# Matching a required ionisation energy within films that contain antimony

Of 12 films that contain antimony, which reaches an ionisation energy of 5.105 eV, within 0.030 eV? Calculations with revTPSS in VASP 6.6.1 answer this, one candidate at a time. The crystal structures had been relaxed with PBEsol before these calculations.

Earlier calculations give the band gap for each candidate, as follows.

| candidate | crystal structure | film | band gap (eV) |
|---|---|---|---|
| Zn3SbP5(001) | – | 14 Å, Sb at the surface | 1.31 |
| AlGaInSb3(11-20) | P3m1 | 8.9 Å | 0.71 |
| Ga2In2Sb3As(11-20) | – | 9 Å, As at the surface | 1.06 |
| AlGa2SbAs2(100) | Imm2 | 4.1 Å | 1.13 |
| In3Sb2P(010) | Imm2 | 6.7 Å | 0.27 |
| Al3SbAs2(010) | Imm2 | 12.4 Å | 0.54 |
| CaSb2O6(11-20) | P-31m | 10.5 Å | 2.06 |
| In2SbAs(110) | – | 9 Å, Sb at the surface | 0.68 |
| GaInSb2(11-20) | – | 9 Å, Sb at the surface | 0.95 |
| Na3Sb(10-11) | P6_3/mmc | 8.3 Å | 0.48 |
| Ga3SbAs2(010) | Imm2 | 18.5 Å | 0.52 |
| Ga3In2SbAs4(010) | Cm | 4.2 Å | 1.51 |

The choice is guided by earlier results for films that contain antimony: a larger band gap usually comes with a higher ionisation energy.

Ga2In2Sb3As(11-20) is calculated first and gives 4.900 eV.

The result lies below the target, so AlGa2SbAs2(100) is tried next, as its band gap is larger (1.13 eV). It gives 5.014 eV.

The value lies below the target, so Zn3SbP5(001) is chosen for its larger band gap, 1.31 eV. It yields 4.407 eV.

The rule of thumb fails for Zn3SbP5(001), whose result lies further from the target. The band gap is not the only factor. With the result too low, the next pick was Ga3In2SbAs4(010), whose band gap was larger at 1.51 eV. It gave 5.097 eV.

With 5.097 eV, Ga3In2SbAs4(010) meets the target.